Biaxial strain in the (001) plane needed to reach a target strain normal to the plane in CsI (rock salt)

The task is to find the biaxial strain in the (001) plane at which CsI (rock salt) has a strain normal to the plane of 0.32 %, to within 0.06 %. The calculations use PBEsol in GPAW 26.7.0. For this question, results exist at -3, -1.5, +1.5 and +3 % only.

A first calculation at +3 % yields -0.61 %. Because a crystal that is stretched in a plane usually gets thinner across it, a result that is too low tells us which side to search on. The next run uses +1.5 % and gives -0.31 %. From the last two runs, a linear estimate places the target at roughly -1.7 %. The next run is at -1.5 %, the closest available setting, and yields 0.32 %. This meets the target within the tolerance, and the search stops after three runs.